My aim was a crystal with a lattice parameter a of 4.130 Å, within 0.030 Å, chosen from 11 crystals of the Cu3Au type that contain tin. I calculated each candidate's lattice parameter a in turn with PBEsol in VASP.

I started from the known mean atomic mass of each candidate:

```
candidate  mean atomic mass (u)
CaSn3                     99.05
EuSn3                    127.02
Zn3Sn                     78.71
Au3Sn                    177.41
Cu3Sn                     77.34
BaSn3                    123.37
La3Sn                    133.86
GdSn3                    128.34
Sn3Pb                    140.83
Ag3Sn                    110.58
Nb3Sn                     99.36
```

In earlier results for crystals of the Cu3Au type that contain tin, a higher mean atomic mass is mostly paired with a larger lattice parameter a. I used that pattern to decide which candidate to try.

1. I began with Sn3Pb and got 4.784 Å.
2. The value is too high, so the next candidate has a lower mean atomic mass: Nb3Sn, at 99.36 u, giving 4.172 Å.
3. Drawing a straight line through the last two results, I expect the target near a mean atomic mass of 96.51 u. The closest candidate left is CaSn3, at 99.05 u, which gives 4.691 Å.
4. Against the rule of thumb, the result for CaSn3 drifted away from the target. The mean atomic mass alone does not decide, and I went on. Since the value is too high, I chose Cu3Sn, with a mean atomic mass of 77.34 u, which is lower. The result is 3.812 Å.
5. By a straight line through the last two points, the target should lie at a mean atomic mass near 85.19 u. I chose Zn3Sn (78.71 u) and got 4.115 Å.

That meets the target of 4.130 Å, so this crystal is the one.